We search 9 crystals that contain antimony for a formation energy of -0.64 eV/atom, within 0.02 eV/atom. Each candidate needs its own calculation. These use PBE in GPAW.

Previous calculations provide the volume per atom for all candidates. They are listed in the following table.

```
candidate       structure  volume per atom (Å³)
Cd4B3SbO10             Cm                12.728
CeTi2Si2Sb           P4mm                20.612
AlInSbP              Pmm2                27.811
Li3Sb               Fm-3m                17.640
Al2GaSbAs2             Cm                25.707
PdSb            NiAs type                21.123
Mg6Bi3Sb               Cm                27.965
Ga2In2Sb3As            Pm                31.389
LiMgSb       half-Heusler                21.610
```

Earlier data on crystals that contain antimony help here. In these, the formation energy is mostly higher where the volume per atom is larger. This tells us which candidate to try.

1. We begin with AlInSbP, which gives -0.23 eV/atom.
2. This is too high. So we pick a crystal with a smaller volume per atom: LiMgSb, with 21.610 Å³. It gives -0.37 eV/atom.
3. The result is above the target. The next candidate should have a smaller volume per atom. We take Li3Sb, whose volume per atom is 17.640 Å³. It gives -0.64 eV/atom.

The tolerance is met. We have found the crystal we were looking for.